The density of ZrHfGe2O8 (I-4m2) depends on the biaxial strain in the (001) plane. The setting at which it reaches 6.73 g/cm³, within 0.02 g/cm³, is located here by calculations with PBEsol in VASP 6.6.1. Only the settings -4.5, -3, -1.5 and 0 % are accessible to calculation.

The first run, at 0 %, gives 6.47 g/cm³.

The next run uses −3 % and gives 6.73 g/cm³. This setting was chosen because the value so far was too low, and stretching a crystal usually lowers its density.

The deviation from the target is within the tolerance, and the search ends here.